**A crystal with a chosen basal-plane Drude plasma energy, picked from crystals of three elements**

Among 16 crystals of three elements, which one has a basal-plane Drude plasma energy of 5.3 eV, within 0.2 eV? PBEsol calculations in Quantum ESPRESSO are run for one candidate at a time.

From earlier calculations, the candidates have the following values of Fermi velocity.

```
candidate         mean Fermi velocity (×10⁵ m/s)
HfMoN (P3m1)                                 5.8
TiMoC (P3m1)                                 2.1
Zr2TiAl (P4/mmm)                             3.4
BaNiCu2 (R3m)                                4.7
Ti2CN (P-6m2)                                4.5
Al2RhIr (P4/mmm)                             4.5
HfTaN2 (P-3m1)                               5.0
NbNi2Rh (P4/mmm)                             2.4
TaWMo (I4mm)                                 8.3
NbGaCo2 (P4/mmm)                             4.0
TaNbC (P3m1)                                 3.5
ZrTiC (R3m)                                  3.3
TiWSi (P3m1)                                 2.2
TiTaC2 (P4/mmm)                              7.0
TiGaRu2 (P4/mmm)                             3.9
NiCuSn (P3m1)                                5.7
```

Trend for crystals of three elements: higher Fermi velocity, mostly higher basal-plane Drude plasma energy. Used to guide the search.

Run 1 is NbNi2Rh. Its basal-plane Drude plasma energy comes out as 3.0 eV. Too low, so the search moves to a higher Fermi velocity. HfTaN2 has 5.0 ×10⁵ m/s and gives 6.0 eV. This is too high. The next candidate is NbGaCo2, whose Fermi velocity is lower, at 4.0 ×10⁵ m/s. It gives 5.4 eV. This is the crystal searched for. The search ends.